Search among crystals that contain sulfur for a given volume per atom

Among 14 crystals that contain sulfur, one with a volume per atom of 19.12 Å³, within 0.40 Å³, is to be found. Candidates are calculated one at a time with PBEsol in VASP.

Known in advance for all candidates is the mean atomic mass, given in the following table.

```
candidate   structure  mean atomic mass (u)
Ti6SeS5         P-6m2                    44
Cd2Sn2TeS3       Pmmm                    86
CdHg2S3          Imm2                   102
Zn3Cd3SeS5         Cm                    64
Mg3CdSeS3        P3m1                    45
Zn4Te3S         P-43m                    85
Ga3TlS4          I422                    68
TaSbS5           Amm2                    66
Na4SiCS6           C2                    27
Cd5TeSe2S2       R-3m                    91
ZnCdSeS           R3m                    72
Ca4PdS6          R-3c                    42
Na3S2O             P3                    25
Na8SO3          Pm-3m                    22
```

The choice was guided by earlier results for crystals that contain sulfur: where the mean atomic mass is higher, the volume per atom is mostly larger as well. The search starts with TaSbS5, for which a volume per atom of 26.40 Å³ is obtained. To bring the result down, Na8SO3 is calculated next, with a lower mean atomic mass of 22 u. It gives 16.26 Å³. The last two results, joined by a straight line, point to a mean atomic mass of about 34 u. Nearest among those left is Na4SiCS6 (27 u), which gives 21.53 Å³. From a straight line through the two latest results, a mean atomic mass of about 25 u is expected to meet the target. Na3S2O, with 25 u, is nearest among the remaining ones. Result: 19.05 Å³. This crystal matches the target, so the search is stopped. Total: four runs.